## Target minimum direct gap within a group of crystals that contain aluminium

Search over 12 crystals that contain aluminium for a minimum direct gap of 1.227 eV, within 0.090 eV. Method: LAK. Program: VASP 6.6.1. One candidate per run. Before these calculations, all structures had been relaxed with PBEsol.

The mean atomic mass of each candidate is already known:

| candidate | structure | mean atomic mass (u) |
|---|---|---|
| Al2In5As6P | Imm2 | 79.2 |
| AlAgO2 | Pna2_1 | 41.7 |
| Sc2AlIn2N5 | R3m | 41.7 |
| AlGa2InO6 | Cm | 37.7 |
| ScAlGaN3 | P3m1 | 30.6 |
| Al2Ga2AsP3 | P3m1 | 45.2 |
| NbAlO4 | Pmn2_1 | 30.6 |
| AlGaSbAs | P3m1 | 73.3 |
| Al2InN3 | Cc | 35.1 |
| AlGa2SbAs2 | Imm2 | 73.0 |
| AlGaSbP | P3m1 | 62.4 |
| AlIn2AsP2 | I-4m2 | 65.6 |

For crystals that contain aluminium, earlier results indicate that the minimum direct gap is mostly smaller where the mean atomic mass is higher. The search uses this to decide which candidate to try. Run 1 is NbAlO4. Its minimum direct gap comes out as 3.167 eV. Too high, so the search moves to a higher mean atomic mass. AlGa2SbAs2 has 73.0 u and gives 1.212 eV. This is the one that was looked for, with the target of 1.227 eV met.